Among 12 crystals that contain lead, which one has a formation energy of -0.46 eV/atom, within 0.10 eV/atom? We calculate the formation energy one candidate at a time with PBE in the unnamed plane-wave code.

Here is the volume per atom for each candidate, taken from earlier calculations:

```
candidate   structure  volume per atom (Å³)
Si5Sn2Pb           Cm                 26.30
Si9Pb             R3m                 22.09
Ba2PbBiO6        C2/m                 16.71
MgPb2Te2Se      P-3m1                 30.66
MnPbSe2      I4_1/amd                 24.59
CuHgPb2O4      P4/mmm                 17.24
Zn2PbSe2S       P-3m1                 21.53
Pb4TeSeO2        P2/m                 24.56
SrLa4PbO8        Amm2                 18.00
BaSrZrPbO6       Pmm2                 15.43
CdCuPb2O4      P4/mmm                 17.20
BaSrHfPbO6       Pmm2                 15.28
```

Earlier results for crystals that contain lead show that a larger volume per atom mostly goes with a higher formation energy, and we use that to pick the next candidate.

Beginning with Si9Pb, we get a formation energy of 0.16 eV/atom. The value lies above the target. A crystal with a smaller volume per atom should help, so SrLa4PbO8 (18.00 Å³) is next, giving -2.88 eV/atom. A straight line through the last two results puts the target at a volume per atom of about 21.26 Å³. Among the candidates left, Zn2PbSe2S comes nearest with 21.53 Å³, and it gives -0.43 eV/atom. That settles it: this crystal is the one we were looking for.